**Locating a crystal with a chosen elastic constant C12 among crystals that contain bromine**

We searched 12 crystals that contain bromine for an elastic constant C12 of 21.17 GPa (within 3.00 GPa). The elastic constant C12 of each candidate was computed in turn with PET-OMat-S in UPET 0.3.1.

Each candidate's mean nearest-neighbour distance is already available from earlier calculations, and we list these values here.

| candidate | mean nearest-neighbour distance (Å) |
|---|---|
| Li2IBr (P4/mmm) | 2.8777 |
| Na5BrCl4 (I4/mmm) | 2.8338 |
| Ti2BrN (P-6m2) | 2.3230 |
| MgCuPBr (P4/mmm) | 2.5878 |
| RbTiPBr2 (P-6m2) | 2.6913 |
| MgCuSbBr (P4/mmm) | 2.6741 |
| MgCuAsBr (P4/mmm) | 2.6227 |
| BaNa2BrN (P4/mmm) | 2.6965 |
| MgCuBiBr (P4/mmm) | 2.7313 |
| Cu3Ag2BrCl4 (R3m) | 2.4105 |
| Sr4GeBr4 (P-43m) | 3.0998 |
| Ca3AsBr3 (Pm-3m) | 2.9820 |

Earlier work on crystals that contain bromine shows that their mean nearest-neighbour distance and elastic constant C12 mostly move in opposite directions: a larger mean nearest-neighbour distance tends to mean a lower elastic constant C12. This informs our choice.

First in line is MgCuAsBr. Its elastic constant C12 is 80.02 GPa. Since the value is too high, the next candidate should have a larger mean nearest-neighbour distance. We chose Sr4GeBr4, with 3.0998 Å, and found 18.75 GPa. This meets the target of 21.17 GPa within the tolerance, so the search ends with this crystal.